Here the question is at which thickness of a film with (110) faces the band gap of MgHgTe2 (I-42d) comes to 1.482 eV (within 0.010 eV). Calculations with PBEsol in the unnamed plane-wave code provide the answer. Runs are available at 6.8, 9.1, 11.4 and 13.7 Å and at no other settings.

The first run, at 6.8 Å, gives 1.522 eV.

Because the first run was already at a limit of the range and came out too high, the remaining choices all fall on one side. 9.1 Å was next in line and produced 1.478 eV. The result falls within the tolerance, so this setting is the one we keep.